At which share of Si replaced by Ge does the refractive index of SiO2 (P1) reach 1.558, within 0.006? Calculations with PBEsol in the unnamed code answer this. The available settings are limited to 0, 25, 50, 75 and 100 %.

At 50 %, the first calculation gives 1.499. This is below the target. To learn which way to go, a second run is made at 75 %. It gives 1.522.

The direction was right, but the step was too small. The next run is at 100 % and gives 1.561. This is within the tolerance. The search ends.